## Minimum direct gap across crystals of two elements: a screening study

Using LDA in ABINIT 10.8.3, candidates from 10 crystals of two elements are calculated one after another to find a minimum direct gap of 5.632 eV, within 0.200 eV. Relaxation of the crystal structures had been done beforehand with PBEsol. For every candidate, the known mean atomic mass is given in the following table.

| candidate | mean atomic mass (u) |
|---|---|
| TiO2 (P6_3/mmc) | 27 |
| TiO2 (rutile) | 27 |
| ScF3 (R-3c) | 25 |
| Si7Ge (Amm2) | 34 |
| ZrO2 (rutile) | 41 |
| BN (zinc blende) | 12 |
| SiO2 (P6_422) | 20 |
| TiO2 (P4_2/nmc) | 27 |
| CdTe (wurtzite) | 120 |
| CO2 (P6_322) | 15 |

The choice draws on earlier results for crystals of two elements: those with a higher mean atomic mass mostly show a smaller minimum direct gap.

First in line is Si7Ge, whose minimum direct gap is 0.545 eV.

The value lies below the target, so the search turns to a lower mean atomic mass and takes BN, at 12 u. This gives 8.788 eV.

From a linear estimate through the last two results, the target lies near a mean atomic mass of 20 u. The closest remaining candidate is SiO2, at 20 u, which gives 5.599 eV.

This crystal is the one the search was looking for, found after three runs.